# Finding the pressure at which Cu2ZnSnS4 (I-4) reaches a target lattice parameter a

To find the pressure that gives Cu2ZnSnS4 (I-4) a lattice parameter a of 5.2871 Å (within 0.0100 Å), I ran a series of MACE-MPA-0 calculations in MACE 0.3.16. Only the following settings can be run: 0, 4, 8 and 16 GPa.

I started at 0 GPa, which gives 5.4583 Å.

The value so far is too high. Since pressure usually shortens the lattice parameters, the next setting to try is 4 GPa, which gives 5.3612 Å.

Fitting a straight line to the last two runs gives roughly 7.1 GPa. Taking the nearest available setting, 8 GPa, the result is 5.2848 Å.

That counts as a match for the target, and the search is finished after three runs.

To keep track, this table collects each run mentioned above in chronological order.

| pressure (GPa) | a (Å) |
|---|---|
| 0 | 5.4583 |
| 4 | 5.3612 |
| 8 | 5.2848 |